Which biaxial strain in the (100) plane brings the strain normal to the plane of PbTiO3 (P4mm) to -0.88 %, within 0.10 %? Calculations with PBEsol in VASP 6.6.1 can answer this. Runs are possible at -1.5, -0.75, +0.75 and +1.5 % and at no other settings.

At -1.5 %, the calculation gives 1.09 %. At this point the result is too high. It is known that a crystal that is stretched in a plane usually gets thinner across it, so the search moves to +0.75 %. This gives -0.55 %. Drawing a straight line through the two most recent points puts the target near +1.20 %, so the next run is at +1.5 %, the closest setting available, and it yields -1.08 %. Between +0.75 % and +1.5 %, two adjacent settings, the result passes the target of -0.88 %, but neither lies within the tolerance. The search therefore concludes without a match. The nearest result is that of +1.5 %, at -1.08 %, and a straight line between the two results suggests the target would be reached at approximately +1.22 %.